**Finding the biaxial strain in the (001) plane that gives ZrSi2GeO8 (C2/m) a target band gap**

At what biaxial strain in the (001) plane does the band gap of ZrSi2GeO8 (C2/m) come to 2.73 eV, within 0.01 eV? To find out, we ran PBEsol calculations in CP2K at several settings. The calculations can only be carried out at 0, +0.8, +1.6 and +2.4 %, so the answer has to come from among these settings.

A first run at 0 % comes out at 2.78 eV. The first run used the setting at the very end of the range, and its result came out too high. That leaves only the settings on one side of it, so the next run used +1.6 %, which gave 2.66 eV.

The linear estimate from the last two runs is about +0.67 %. The closest setting we can use is +0.8 %, which yields 2.73 eV. The result is within the tolerance, which completes the search after three runs.